For 14 films that contain strontium, PBE calculations in Quantum ESPRESSO determine the surface energy one crystal at a time until one matches 1.10 J/m² within 0.03 J/m². From earlier calculations, the mean nearest-neighbour distance of every candidate is known:

| candidate | crystal structure | film | mean nearest-neighbour distance (Å) |
|---|---|---|---|
| Sr2VO4(001) | I4/mmm | 12.8 Å | 2.125 |
| SrSb2O6(11-20) | P-31m | 10.7 Å | 2.035 |
| SrZn2N2(11-20) | P-3m1 | 3.6 Å | 2.056 |
| SrHg(110) | CsCl type | 8.5 Å | 3.414 |
| SrCo2SeC(100) | I4mm | 5.4 Å | 2.136 |
| SrPtSi(001) | P2_13 | 6.5 Å | 2.563 |
| Sr2CuO3(100) | Immm | 7.1 Å | 2.077 |
| Sr2RuMoO6(100) | I4/m | 11.2 Å | 2.036 |
| SrSnN2(100) | P4/nmm | 6.0 Å | 2.193 |
| SrHfZn2(110) | P4/mmm | 7.4 Å | 2.926 |
| SrBiBrO2(100) | Cmcm | 8.8 Å | 2.438 |
| Sr2N(11-20) | R-3m | 9.6 Å | 2.434 |
| SrF2(111) | fluorite | 16.9 Å | 2.518 |
| Sr2AgAuBi2(11-20) | P-6m2 | 4.9 Å | 2.921 |

The search draws on a trend from earlier results: films that contain strontium with a larger mean nearest-neighbour distance mostly have a lower surface energy. The search begins with SrF2(111), which gives 0.34 J/m². That is too low, so the next candidate has a smaller mean nearest-neighbour distance: SrSb2O6(11-20), at 2.035 Å. It gives 1.09 J/m². That matches the target of 1.10 J/m² within the tolerance, and the search ends after two runs.